## Films with (110) faces: screening by band gap

Target: a band gap of 1.23 eV ± 0.20 eV, sought among 11 films with (110) faces. Each candidate is a separate r2SCAN+rVV10 calculation in the unnamed plane-wave code.

For each candidate, the mean nearest-neighbour distance is already known from earlier calculations and is given here.

| candidate | crystal structure | film | mean nearest-neighbour distance (Å) |
|---|---|---|---|
| SiGeO4(110) | I4_1md | 6.5 Å | 1.7546 |
| BeO(110) | P4_2/mnm | 11.4 Å | 1.5511 |
| TiO2(110) | rutile | 13.0 Å | 1.8637 |
| LuVO4(110) | I4_1/amd | 5.0 Å | 1.7860 |
| Nb8In(110) | I4/mmm | 6.9 Å | 2.7855 |
| PbS(110) | rock salt | 10.4 Å | 2.8496 |
| Ba2YNbO6(110) | Fm-3m | 12.0 Å | 2.1521 |
| PbTe(110) | rock salt | 9.0 Å | 3.0521 |
| NiSi(110) | Pnma | 7.0 Å | 2.1957 |
| InAgS2(110) | Pna2_1 | 10.6 Å | 2.4191 |
| Cs3AlF6(110) | Fm-3m | 6.5 Å | 2.1300 |

For films with (110) faces, earlier results link a larger mean nearest-neighbour distance to a smaller band gap in most cases, so candidates were chosen with this in mind.

1. The search begins with Cs3AlF6(110), whose band gap comes out at 5.72 eV.
2. The value is above the target, so PbTe(110) is chosen for its larger mean nearest-neighbour distance of 3.0521 Å. Its result is 1.13 eV.

This crystal is therefore the one sought, and the search ends here.